Calculations with PBEsol, run in VASP, are used to locate the thickness of a film with (100) faces at which the density of states near the Fermi level of ZrHfCu (I4mm) comes to 0.971 states/eV per atom, with a tolerance of 0.020 states/eV per atom. Calculations are available at 4.7, 6.3, 7.9 and 9.5 Å and at no other settings.

At 6.3 Å, the starting point, the result is 1.248 states/eV per atom.
The value exceeds the target, but one run alone does not reveal which way the setting should change. A second run at 9.5 Å gives 0.972 states/eV per atom.
The target of 0.971 states/eV per atom is thereby met within the tolerance, after two runs in all.